# Finding the strain along [0001] under uniaxial stress that gives SiO2 (P6_222) a target minimum direct gap

Which strain along [0001] under uniaxial stress brings the minimum direct gap of SiO2 (P6_222) to 6.055 eV, within 0.010 eV? The answer is sought with PBE+D3(BJ) in GPAW. Each crystal structure had been relaxed with r2SCAN beforehand. Calculations are available only at the following settings: 0, +1, +2 and +3 %.

The first run, at 0 %, gives 6.147 eV. Starting at an extreme setting gave a value above the target. The remaining candidates therefore all lie on one side, and +1 % is tried next. The result is 6.088 eV. Drawing a straight line through the last two results puts the target near +1.6 %. At the nearest setting, +2 %, the result is 6.023 eV. Neither +1 % nor +2 % gives a result within the tolerance, although the target of 6.055 eV falls between them and no setting lies in between. Of the two, +2 % comes closer, with 6.023 eV. A straight line through both results meets the target at roughly +1.5 %.